## Volume per atom of NaSrTa2O6 (Cmmm) as a function of biaxial strain in the (001) plane

The biaxial strain in the (001) plane at which NaSrTa2O6 (Cmmm) attains a volume per atom of 12.906 Å³, within 0.040 Å³, is sought through calculations with LAK in VASP 6.6.1. The computed data cover only the settings -2, -1, 0, +1 and +2 %.

The search starts at +1 %, with 13.077 Å³. With the current value too high, the search moves to -1 %, because stretching a crystal usually gives it more volume. This setting gives 12.695 Å³.

A straight line through the last two runs reaches the target at about +0.1 %, and the nearest available setting, 0 %, gives 12.882 Å³. The search ends at 0 %, where the value of 12.882 Å³ meets the target.